At which biaxial strain in the (110) plane does the strain normal to the plane of Ba2ScGaO4F2 (I4/mmm) reach -0.3 %, within 0.1 %? We answer this with calculations using LDA in VASP 6.6.1. The runs are limited to -1, -0.5, +0.5 and +1 %.

We begin with +1 %. This gives -0.7 %. Our value is too low. It is known that a crystal that is stretched in a plane usually gets thinner across it. This points to +0.5 % as the next setting. With +0.5 %, the value is -0.4 %. This value is close enough to the target. No further runs are needed.